## Selection of a crystal from crystals of space group R3m by its minimum direct gap

A minimum direct gap of 0.537 eV, with a tolerance of 0.100 eV, is to be found among 14 crystals of space group R3m. Each candidate is calculated separately with r2SCAN in VASP 6.6.1.

The following table lists the previously calculated volume per atom of each candidate.

```
candidate       volume per atom (Å³)
Al5As2P2N                      19.23
Al3GaSbAs3                     24.40
ZrSnPb2O6                      14.28
KNbS3                          23.88
Ga3In2P5                       22.39
Sc2Al2In3N7                    11.08
Zn3Cd2Se4S                     24.43
Al3B2P5                        16.95
MgZn4S5                        20.14
Cs3RbLi2In2F12                 16.52
Al4B3As6N                      17.15
Cd2SnPb2S5                     23.57
Si7Sn3                         24.23
MgHgSe2                        27.87
```

For crystals of space group R3m, earlier results show that a larger volume per atom mostly goes with a smaller minimum direct gap. This was used to guide the choice.

For Sc2Al2In3N7, taken as the first candidate, 2.505 eV is obtained.

The value is too high. A candidate with a larger volume per atom, Al3B2P5 at 16.95 Å³, was calculated next and yields 1.646 eV.

A straight line through the last two results puts the target at a volume per atom of about 24.53 Å³. Of the remaining candidates, Zn3Cd2Se4S comes nearest (24.43 Å³), and it gives 1.319 eV.

This is too high, so a crystal with a larger volume per atom is taken next: MgHgSe2, with a volume per atom of 27.87 Å³. It gives 0.635 eV.

The search therefore stops here, since this is the crystal that was sought.